Finding the share of W replaced by Fe that gives TaW (Cmmm) its wanted lattice parameter c

This search asks at which share of W replaced by Fe TaW (Cmmm) reaches a lattice parameter c of 4.51 Å, within 0.01 Å. LAMMPS with EAM supplies the values. Only the settings 0, 6.25, 12.5 and 25 % are available for a run, and the search stays within them.

At 12.5 %, the first calculation yields 4.54 Å. We need a second point, because the value is too high and one run does not show the way. At 0 % we get 4.58 Å.

A linear estimate gives about 21.9 %. Since 25 % is the nearest available setting, we run it and get 4.51 Å. That is close enough to the target of 4.51 Å, and the search ends here.